Which of the crystals of space group Amm2 has the wanted longitudinal speed of sound

The task is to find, among 12 crystals of space group Amm2, one with a longitudinal speed of sound of 5.479 km/s, to within 0.200 km/s. Each candidate is calculated separately with SevenNet-l3i5 in SevenNet. Earlier calculations give the mean nearest-neighbour distance for every candidate, as listed below.

```
candidate,mean nearest-neighbour distance (Å)
Ti2SO3,2.01
Mg14SiPb,3.09
KScSn2O6,2.11
TiSnPb2O6,2.04
MnCoB2,1.97
HfTiPb2O6,2.05
ZrHf3Si8,2.57
CoNiB2,1.95
Cu4AgAu3Sn4,2.71
Co5Ir,2.47
K4Ag2SbAs,3.06
Mg14SiAs,2.97
```

Earlier data on crystals of space group Amm2 show a tendency that helps here. Those with a larger mean nearest-neighbour distance mostly have a lower longitudinal speed of sound, and the next candidate is chosen accordingly.

We begin with Ti2SO3. Its longitudinal speed of sound comes out as 7.589 km/s. That is too high, so the next candidate has a larger mean nearest-neighbour distance: ZrHf3Si8, with 2.57 Å. It gives 5.598 km/s. This crystal is the one that was looked for, so the search ends here.